## Dependence of the band gap of GaInO3 (R3c) on strain along [11-20] under uniaxial stress

Calculations with PBEsol in the unnamed plane-wave code are used to determine the strain along [11-20] under uniaxial stress at which GaInO3 (R3c) has a band gap of 1.634 eV, within 0.004 eV. Runs can be carried out at -0.8, 0, +0.8 and +1.6 %, and at no other settings.

For the first run, at 0 %, the value obtained is 1.702 eV.
Because the value exceeds the target and one run gives no direction, the next calculation is made at +1.6 %, with the result 1.636 eV.
The result is close enough to the target value of 1.634 eV, so the search ends after two runs.